**Search among crystals of four elements for a given formation energy**

The aim is to find which of 10 crystals of four elements has a formation energy of -2.03 eV/atom, within 0.05 eV/atom. The formation energy is calculated for one candidate at a time with PBEsol in VASP.

The mean nearest-neighbour distance of each candidate is known from earlier calculations and is listed below.

| candidate | structure | mean nearest-neighbour distance (Å) |
|---|---|---|
| HfTiCr2N4 | P2/m | 2.08 |
| Be3Cd3Se5S | P3m1 | 2.32 |
| Mg3Zn2CdS6 | P3m1 | 2.39 |
| LiZnPS4 | I-4 | 2.14 |
| TaNbAsP | Cm | 2.54 |
| Ca2PH3O6 | P-62m | 1.41 |
| NaSn2BiO6 | P4/mmm | 2.17 |
| Ga2In2As3N | Fmm2 | 2.23 |
| ZrMoCN | P3m1 | 2.21 |
| Ga4In2As3P3 | P1 | 2.41 |

For crystals of four elements, earlier results link a larger mean nearest-neighbour distance with a higher formation energy in most cases. Candidates are picked on that basis.

The first calculation, for TaNbAsP, yields a formation energy of -0.86 eV/atom.

The value exceeds the target, so the search moves to a smaller mean nearest-neighbour distance. HfTiCr2N4, at 2.08 Å, gives -1.27 eV/atom.

Since the value is above the target, a crystal with a smaller mean nearest-neighbour distance is chosen next. This is Ca2PH3O6 (1.41 Å), which gives -2.03 eV/atom.

The result matches the target of -2.03 eV/atom within the tolerance, so this crystal is the one sought.